**Finding the biaxial strain in its plane at which MoSeS (single layer) reached a chosen minimum direct gap**

The question was at which biaxial strain in its plane MoSeS (single layer) would have a minimum direct gap of 1.68 eV, to within 0.02 eV. Calculations with PBEsol in VASP were used to answer it. Because runs were possible at 0, +1.2, +2.4 and +4.8 % only, the search was restricted to this set of settings.

At +2.4 %, the first calculation gave 1.44 eV.

The value was below the target. Since one run could not show the direction, a second run was made at +4.8 %, which gave 1.23 eV.

The last two runs, joined by a straight line, pointed to about -0.3 %. Since the nearest available setting was 0 %, the run was made there. It gave 1.69 eV.

This met the target of 1.68 eV within the tolerance, so the search was complete.